The question is at which biaxial strain in the (10-10) plane the volume per atom of TaVBe2C2 (P-6m2) reaches 8.47 Å³, within 0.01 Å³. I answered it with PBEsol calculations in GPAW 26.7.0. I can only run it at -0.75, 0, +0.75 and +1.5 %.

Starting at 0 %, I got 8.55 Å³.

The current value is too high. The relevant fact here is that stretching a crystal usually gives it more volume. Following it, the next setting is -0.75 %. That run gives 8.47 Å³.

This one is within the tolerance. The search is finished.